Our aim is a crystal with a maximum zone-centre phonon frequency without LO shift of 737 cm⁻¹, within 30 cm⁻¹, among 10 crystals that contain silicon. We calculate candidates one after the other with SevenNet-l3i5 in SevenNet.

The candidates and their mean nearest-neighbour distances, known from earlier calculations, appear in the table.

| candidate | structure | mean nearest-neighbour distance (Å) |
|---|---|---|
| MnPtSi | half-Heusler | 2.55 |
| Mg2ZrHfSi2 | P-3m1 | 2.74 |
| Ga2CdSiO6 | P-6m2 | 1.89 |
| Ti2NiPtSi2 | Pmn2_1 | 2.45 |
| Nb2CoNiSi2 | R-3m | 2.39 |
| Cd2SiO4 | Pbam | 1.97 |
| Si3Ge | P-4m2 | 2.38 |
| TiNbW2Si4 | Pmm2 | 2.58 |
| ScTaSiGe | Pmc2_1 | 2.58 |
| LuAlSi2O7 | C2/c | 1.71 |

The search relies on earlier results for crystals that contain silicon, in which a larger mean nearest-neighbour distance mostly comes with a lower maximum zone-centre phonon frequency without LO shift.

First we calculate Nb2CoNiSi2 and obtain 354 cm⁻¹. Too low. We therefore turn to Cd2SiO4, whose mean nearest-neighbour distance is smaller at 1.97 Å, and obtain 732 cm⁻¹. The result identifies this crystal as the one sought, which completes the search.